**Pressure needed to reach a target change in volume per atom in ZnSiB2C (Pmn2_1)**

The task is to find the pressure at which ZnSiB2C (Pmn2_1) has a change in volume per atom of -2.52 %, to within 0.40 %. The calculations use PBEsol in GPAW. Calculations are available only at the following settings: 1.5, 3, 4.5 and 6 GPa.

Run one is made at 3 GPa. It gives -5.60 %. This is too low, and with only one run it is not yet clear which way to go. A second run is therefore made at 4.5 GPa, giving -8.08 %.

From the last two runs, a linear estimate places the target at roughly 1.1 GPa. The next run is at 1.5 GPa, the closest available setting, and yields -2.71 %. This is close enough to -2.52 % to stop, after three runs in total.